## Adjusting the biaxial strain in the (001) plane to reach a target density in MgAlGaO4 (Imma)

For MgAlGaO4 (Imma), a density of 4.391 g/cm³ is wanted, with a tolerance of 0.008 g/cm³. The biaxial strain in the (001) plane is changed from run to run, and the density is calculated each time with PET-OMAD-S in UPET 0.3.1. It should be kept in mind that runs are possible at -1.5, 0, +1.5 and +3 % and at no other settings.

The search is started at −1.5 %, where 4.448 g/cm³ is obtained. The result obtained so far is too high. This can be corrected by using the fact that stretching a crystal usually lowers its density. On that basis +1.5 % is chosen, giving 4.339 g/cm³. From the last two runs, a straight line gives about +0.1 % for the target. The closest available setting, 0 %, is chosen, and 4.393 g/cm³ is found. The required accuracy has been reached, and the search is finished with three runs.